Which pressure gives the wanted minimum direct gap for Si3Ge (P-4m2)

To find the pressure that gives Si3Ge (P-4m2) a minimum direct gap of 0.73 eV (within 0.01 eV), I ran PySCF with WC at several settings. I didn't relax the structures with the method used here. They had been relaxed with PBEsol beforehand. We can only run it at 0, 1.5, 3 and 6 GPa.

At 6 GPa, the result was 0.64 eV. My first run was at an end of the range. The value came out too low. That leaves settings on one side only, so I moved to 3 GPa. It gives 0.70 eV. A straight line through the two latest results hits the target near 1.5 GPa. The nearest setting is 1.5 GPa, and there the result was 0.73 eV. This lies within the tolerance of the target. The search took three runs.

The table below lists every run in order.

\begin{tabular}{lr}
\hline
pressure (GPa) & minimum direct gap (eV) \\
\hline
6 & 0.64 \\
3 & 0.70 \\
1.5 & 0.73 \\
\hline
\end{tabular}